Goal: find among 13 point defects in crystals that contain molybdenum a crystal whose change in volume per atom is 1.886 %, within 0.070 %. Each candidate was calculated separately with rSCAN in VASP.

Earlier calculations had given the distance to the site's neighbours for every candidate, as shown in the following table.

| candidate | crystal structure | defect | mean distance to neighbours (Å) |
|---|---|---|---|
| Pt2WMo | Pmm2 | 25% Au | 2.8014 |
| MoAs2 | C2/m | 25% Ta | 2.8266 |
| TiMoN2 | P-6m2 | 25% Nb | 2.1969 |
| RuMo7N8 | P-3m1 | 14.3% Nb | 2.2791 |
| WMo | Cmmm | 25% Nb | 2.7460 |
| MoN | P6_3/mmc | 25% O | 2.2856 |
| TaMoC2 | P-6m2 | 25% Nb | 2.2717 |
| W3Mo2Si6Ge4 | I4mm | 25% As | 2.7400 |
| NbMoSi2Ge2 | Pm | 25% In | 2.8952 |
| WMo2 | CdI2 type | 25% Nb, +1.2% biaxial strain in the (0001) plane | 2.7620 |
| Zr3MoN4 | P-6m2 | Hf-doped, cell of 32 atoms | 2.2351 |
| MoP | WC type | 25% Se, −0.8% biaxial strain in the (0001) plane | 2.4966 |
| Mo4SiGe7 | Pm | 14.3% Al | 2.6120 |

Among point defects in crystals that contain molybdenum, a larger distance to the site's neighbours had mostly gone with a larger change in volume per atom in earlier results, and we chose candidates accordingly.

We started with Hf-doped Zr3MoN4, which gave -0.281 %.

Since the result was too low, we chose WMo with 25% Nb, with a larger distance to the site's neighbours (2.7460 Å). Its result was 1.668 %.

The last two results, on a straight line, pointed to a distance to the site's neighbours of about 2.8031 Å. Among those left, Pt2WMo with 25% Au (2.8014 Å) was nearest. Its result was 1.616 %.

For Pt2WMo with 25% Au, the value moved away from the target, which showed that the distance to the site's neighbours was not the only factor. We carried on with the search. Since the result was too low, we chose NbMoSi2Ge2 with 25% In, with a larger distance to the site's neighbours (2.8952 Å). Its result was 4.056 %.

A straight line through the last two results put the target at a distance to the site's neighbours of about 2.8118 Å. The nearest remaining candidate was MoAs2 with 25% Ta (2.8266 Å), which gave 1.822 %.

The result was within the tolerance, and the search ended with this crystal.